**The biaxial strain in the (110) plane at which Zr2HfTiO8 (I-42m) has the wanted volume per atom**

Which biaxial strain in the (110) plane puts the volume per atom of Zr2HfTiO8 (I-42m) at 11.096 Å³, within 0.010 Å³? Calculations with PET-OMat-S in UPET 0.3.1 settle it. Runs are only available at -1.5, -0.75, 0, +0.75 and +1.5 %.

A first run at +1.5 % gives 11.335 Å³. So far the result is too high. Because stretching a crystal usually gives it more volume, the setting moves to +0.75 %, which gives 11.275 Å³. A linear estimate from the last two runs points to about −1.49 %, so I ran the nearest setting, −1.5 %: 11.094 Å³. Close enough to 11.096 Å³, so that ends the search after three runs.